# Locating a target elastic constant C44 among crystals of space group R-3m

The search concerns 17 crystals of space group R-3m, of which one with an elastic constant C44 of 80.8 GPa (within 4.0 GPa) is wanted. Each elastic constant C44 is calculated separately with PET-OMat-S in UPET.

The mean nearest-neighbour distance of each candidate is known from earlier calculations and is listed below.

| candidate | mean nearest-neighbour distance (Å) |
|---|---|
| Ti3Co4Ag | 2.4709 |
| VAgTe2 | 2.8499 |
| HgSnSe2 | 2.9614 |
| NbVSi2 | 2.4816 |
| Ga2NiPt4Re | 2.6200 |
| Co3Ni3Cu2 | 2.4223 |
| Ge4SnSe3S2 | 2.7969 |
| LaSm | 3.6668 |
| Li2Cr3SeO8 | 1.9713 |
| NbAlC2 | 2.1922 |
| Cs4NbBiBr12 | 2.9369 |
| V3Mo2N5 | 2.0812 |
| MnFe2Co | 2.4506 |
| AgAu4 | 2.9233 |
| Y4MgScRu2 | 3.0502 |
| Ni4Pt | 2.4897 |
| InPb | 3.4530 |

Earlier results for crystals of space group R-3m indicate that a larger mean nearest-neighbour distance mostly comes with a lower elastic constant C44, and the candidates are chosen with this in mind. The search starts with V3Mo2N5, giving 142.2 GPa. Since the target has been exceeded, Ge4SnSe3S2 is chosen for its larger mean nearest-neighbour distance of 2.7969 Å, and it gives 47.3 GPa. A mean nearest-neighbour distance of about 2.5443 Å is estimated for the target by a straight line through the last two points. Ni4Pt, with 2.4897 Å, comes nearest and yields 80.8 GPa. The target value of 80.8 GPa is reached with this crystal, after three runs in total.